**A search among crystals that contain cadmium for a wanted value of effective electron mass**

The question is which of 13 crystals that contain cadmium has an effective electron mass of 0.508 mₑ, within 0.020 mₑ. The effective electron mass was calculated for one candidate at a time, with PBEsol in CP2K. These values refer to structures relaxed beforehand with r2SCAN.

Earlier calculations provide the minimum direct gap for every candidate, as shown in the following table.

| candidate | structure | minimum direct gap (eV) |
|---|---|---|
| ZnCdGe4O10 | Amm2 | 1.8 |
| MgZn2CdO4 | R3m | 0.3 |
| ZrCdN2 | P3m1 | 1.2 |
| CdHg5Te6 | P1 | 0.7 |
| MgCdSiGeO6 | R3 | 3.2 |
| Hf4ZnCdO10 | Amm2 | 3.6 |
| ZnCd3SeS3 | Pm | 1.0 |
| CdSiO3 | C2/m | 1.7 |
| Mg3Cd3Te5Se | P3m1 | 0.6 |
| Li2Ta2CdO7 | I4/mmm | 2.4 |
| Zn2CdS3 | Cmc2_1 | 1.6 |
| Zn2CdTe3 | Cmc2_1 | 0.8 |
| Zn2CdSe3 | Cmc2_1 | 0.8 |

Earlier results for crystals that contain cadmium show that those with a larger minimum direct gap mostly also have a larger effective electron mass, and this is used to guide the choice of candidates. Starting with Zn2CdS3, the result is 0.145 mₑ. The value is too low. Moving to a larger minimum direct gap, the next candidate was Hf4ZnCdO10, with 3.6 eV, and it gave 0.496 mₑ. This is the crystal in question, and the search ends after two runs.